A mean nearest-neighbour distance of 1.6148 Å, within 0.0500 Å, is the target of this search among 14 crystals of two elements. For each candidate, the mean nearest-neighbour distance is obtained from a separate PBEsol+D3 calculation in SIESTA.

Known values of the mean atomic mass for the candidates are collected in the table below.

| candidate | mean atomic mass (u) |
|---|---|
| CsCl (rock salt) | 84.2 |
| CO2 (P4_12_12) | 14.7 |
| SiO2 (P6_3/mmc) | 20.0 |
| AlAs (wurtzite) | 51.0 |
| Ga2O3 (C2/m) | 37.5 |
| ZnO (wurtzite) | 40.7 |
| GaTe (P-6m2) | 98.7 |
| Au2O (Pn-3m) | 136.6 |
| MgI2 (CdI2 type) | 92.7 |
| SiS2 (I-42d) | 30.7 |
| BaF2 (fluorite) | 58.4 |
| CdTe (zinc blende) | 120.0 |
| ZnO2 (Pa-3) | 32.5 |
| MgO (rock salt) | 20.2 |

In earlier results for crystals of two elements, the mean nearest-neighbour distance is mostly larger when the mean atomic mass is higher. The selection of candidates is based on this.

A first calculation is made for MgI2, yielding 2.9180 Å. A lower mean atomic mass is sought in the next candidate because the last result lies above the target. This leads to SiO2, with 20.0 u, which gives 1.6162 Å. With this result inside the tolerance, the crystal is identified as the one sought, after two runs.